In this example we had 14 crystals of space group Cm and wanted to find one with a transverse speed of sound of 2.39 km/s, within 0.08 km/s. We calculated the transverse speed of sound with SevenNet-l3i5 in SevenNet, one candidate at a time. The table below lists the mean atomic mass of each candidate, which was already known before the search.

```
candidate       mean atomic mass (u)
Ga2InAsP2                      65.19
MnFe2Ni2Pd                     65.07
La4Se3SO4                      74.05
CuAgGeS3                       56.70
Mg2SiSnO6                      29.14
Cu2HgSiTeSeS2                  78.31
TaNbP2                         83.95
ZnSnO3                         46.42
Ga2Pt3Sn2                     137.44
MgZn3Cd2O6                     45.10
Al2GaCd3Bi3Te3                122.55
AlGa2InSe6                     75.51
AlGa2InSb3As                   90.18
BaSr2CdFe2O6                   52.72
```

We used a trend seen in earlier results for crystals of space group Cm: those with a higher mean atomic mass mostly had a lower transverse speed of sound. This guided which candidate we picked. As the first candidate we took AlGa2InSe6. The result was 1.51 km/s. The result was below the target. We therefore picked Mg2SiSnO6, with a lower mean atomic mass of 29.14 u, and got 3.28 km/s. A straight line through the last two results gave about 52.46 u for the mean atomic mass we needed. The closest candidate still available was BaSr2CdFe2O6, at 52.72 u, and it gave 2.73 km/s. We drew a straight line through the last two results. It reached the target at a mean atomic mass of about 67.30 u, so we took Ga2InAsP2, the closest remaining candidate at 65.19 u. It gave 2.77 km/s. Against the rule of thumb, Ga2InAsP2 took us further from the target. This showed that the mean atomic mass alone did not decide the result, and the search went on. We were above the target. Following the rule of thumb, we tried La4Se3SO4, whose mean atomic mass of 74.05 u is higher. The result was 2.34 km/s. That was close enough, and we had found the crystal we were after.